Question: at what biaxial strain in the (001) plane does the in-plane stress of NiW (P4/mmm) reach −3.4 GPa, within 0.3 GPa? I answered this with CHGNet 0.3.0 calculations in the chgnet package. There are no runs outside -1.6, -0.8, +0.8 and +1.6 %, so intermediate settings cannot be checked.

First run, at −0.8 %: −1.6 GPa.

The last value is too high, and more stretching needs more tensile stress. The next setting is therefore −1.6 %, with a result of −3.2 GPa.

That is within the tolerance of the target, so the search stops here after two runs.